Adjusting the biaxial strain in its plane to reach a set band gap in GaSe (single layer)

The aim was to find the biaxial strain in its plane for which GaSe (single layer) has a band gap of 2.412 eV, to a tolerance of 0.040 eV. Calculations were carried out with PBEsol in GPAW 26.7.0. Runs are available at -1.2, 0, +1.2 and +2.4 % and at no other settings.

At 0 %, the initial run gave a value of 2.100 eV. The value is too low, and one point alone does not indicate the direction of the trend. A second run at +1.2 % gave 1.821 eV. A straight line through the last two points reaches the target at about -1.3 %. The nearest available setting is -1.2 %, which gave 2.388 eV. The result is within the tolerance, and no further runs were needed. In total the search took three runs.